Question: which strain along [100] under uniaxial stress brings the density of CuSbS2 (Pnma) to 4.955 g/cm³, within 0.009 g/cm³? We use r2SCAN calculations in the unnamed plane-wave code to find out. You can run the calculation at -1.5, 0, +1.5 and +3 %, but at no other setting.

Run 1 is at 0 %. We get 4.933 g/cm³. The current value is too low. Because stretching a crystal usually lowers its density, the next setting is -1.5 %. This run gives 4.979 g/cm³. We stop here. The target of 4.955 g/cm³ lies between the values from -1.5 % and 0 %, and no setting lies between them. Both values are outside the tolerance. 0 % comes closest with 4.933 g/cm³. Interpolation gives an estimate of about -0.7 %.